Among 11 crystals that contain silicon, we look for one with an effective hole mass of 1.88 mₑ, within 0.06 mₑ, calculating the effective hole mass with optB88-vdW in SIESTA for one candidate at a time. We used structures that had previously been relaxed with PBEsol. The following table collects the band gap for each candidate, as obtained in earlier calculations.

```
candidate	structure	band gap (eV)
Zr2HfSiO8	I-42m	4.0
SrSi2	Pnma	0.5
HfTi2SiO8	P2/m	1.7
ZnSiN2	R3m	0.9
La2ZnSiO6	P4/mmm	1.0
SnSiO4	C222_1	3.0
Ba4AlGa3Si4H4	P3m1	0.5
SiC	R3m	1.9
ZrSiC2	R3m	1.0
HfSiSn2O8	P2/m	2.0
ZrHf2Si3N8	P1	2.7
```

Among crystals that contain silicon, a larger band gap has mostly gone together with a larger effective hole mass in earlier results. This trend guides which candidate we try next.

1. First in line is Ba4AlGa3Si4H4. Its effective hole mass is 0.46 mₑ.
2. The result falls short of the target, which points to a larger band gap. We therefore take HfSiSn2O8 (2.0 eV) and obtain 1.91 mₑ.

The result falls within the tolerance, so this is the crystal the search was after.